## Setting the effective hole mass of MgI2 (CdI2 type) by adjusting the biaxial strain in the (0001) plane

The question is at which biaxial strain in the (0001) plane the effective hole mass of MgI2 (CdI2 type) reaches 0.696 mₑ, within 0.004 mₑ. I answered it with calculations using PBE+D3(BJ) in GPAW 26.7.0. Keep in mind that calculations could only be done for -1.2, 0, +1.2 and +2.4 %.

A first run at 0 % yields 0.685 mₑ.

To see which way to go from a value that is too low, a second run at −1.2 % is needed. It gives 0.695 mₑ.

With that, the target is met within tolerance and no further runs are needed.